Among 12 films that contain calcium, which one comes to an ionisation energy of 4.05 eV, within 0.10 eV? To find out, PBEsol calculations are run in VASP, one crystal at a time.

From previous calculations, the band gaps of the candidates are:

```
candidate          crystal structure    film  band gap (eV)
CaMgTe2(11-20)                  P3m1   4.7 Å          2.544
SrCaTi2O6(100)                 I-42m   8.1 Å          2.453
CaCuP(11-20)                P6_3/mmc   4.0 Å          0.948
CaMoO4(101)                   I4_1/a  14.2 Å          3.520
CaLi4MgSi2(11-20)                R3m   6.7 Å          0.203
CaZn2Sb2(11-20)                P-3m1   4.4 Å          1.258
SrCaOsH6(110)                  F-43m  10.4 Å          2.058
CaTiO3(100)                     Pnma  10.9 Å          2.740
CaZnCdSb2(11-20)                P3m1   6.8 Å          0.435
CaV2O6(110)                     C2/m  13.7 Å          2.556
CaTe(110)                  rock salt  11.1 Å          1.223
CaCd2Sb2(10-11)                P-3m1  14.2 Å          0.414
```

Earlier results for films that contain calcium show that those with a larger band gap mostly have a higher ionisation energy. This guides the choice of the next candidate.

Candidate 1 is CaMoO4(101). The calculation gives 6.19 eV. That is above the target, so the next candidate has a smaller band gap: CaZn2Sb2(11-20), at 1.258 eV. It gives 4.61 eV. A straight line through the last two results puts the target at a band gap of about 0.456 eV. Of the crystals left, CaZnCdSb2(11-20) comes nearest, at 0.435 eV, and gives 4.08 eV. Since this lies within the tolerance, the search ends with this crystal.